The question here is at which share of Al replaced by Sc the volume per atom of AlN (zinc blende) comes within 0.200 Å³ of 11.500 Å³. I answered it with PBE calculations in CP2K. Calculations are possible at 0, 25, 50, 75 and 100 % only, and at no other setting.

A first calculation at 0 % gives 10.621 Å³. At the extreme setting used first, the result was too low. I therefore turned to the remaining side and ran 50 %, which gives 12.554 Å³.

Drawing a straight line through the last two points puts the target at about 23 %. At 25 %, the closest available setting, the result is 11.583 Å³. I accepted this value, since it lies within the tolerance, and made no further runs.